The aim is to find the biaxial strain in the (001) plane at which the volume per atom of NiPtGe2 (Pmc2_1) reaches 15.06 Å³, within 0.01 Å³. This is determined by a series of PET-OMat-S calculations in UPET 0.3.1. Calculations are available only at the following settings: -2.4, -1.6, -0.8 and 0 %.

The initial setting is 0 %. This gives 15.23 Å³. The result up to this point is too high. Given that stretching a crystal usually gives it more volume, the setting -0.8 % is examined next. It gives 15.14 Å³. The last two results, joined by a straight line, point to about -1.51 %. Calculation at the nearest available setting, -1.6 %, returns 15.06 Å³. This is within the tolerance around the target, and no further runs are needed. The search required three runs in total.